### Which share of Ga replaced by Al brings Ga2SbAs (P3m1) to the target density?

Here we search for the share of Ga replaced by Al at which the density of Ga2SbAs (P3m1) equals 5.18 g/cm³ to within 0.07 g/cm³, using PET-MAD-S 1.6 in UPET. Calculations are only available at the following settings: 0, 12.5, 50, 75 and 100 %.

The first run, at 50 %, gives 4.69 g/cm³.
That is too low, and one run does not tell us which way to go, so we try a second run at 12.5 %. It gives 5.21 g/cm³.
With that, the result is within the tolerance and the search is done.